## Volume per atom of Al3GaAs3P (Pm) as a function of share of As replaced by Sb

The search described here concerns the share of As replaced by Sb at which the volume per atom of Al3GaAs3P (Pm) attains 23.000 Å³, allowing a deviation of 0.300 Å³. It relies on calculations with r2SCAN, run in VASP 6.6.1. Calculations can be performed only at the following settings: 0, 33.3, 66.7 and 100 %.

At 66.7 %, the first run produces a value of 25.232 Å³.
The result lies above the target. Since one run alone does not show which way to go, a further calculation follows at 0 %. It yields 22.210 Å³.
The results at 0 % and 66.7 % fall on either side of the target, so the search continues at 33.3 %, which lies between them. The value obtained is 23.734 Å³.
Although the results for the adjacent settings 0 % and 33.3 % enclose the target of 23.000 Å³, both lie outside the tolerance. Of the two, 33.3 % gives the closer value, 23.734 Å³. On a linear interpolation the target would be reached at about 17 %.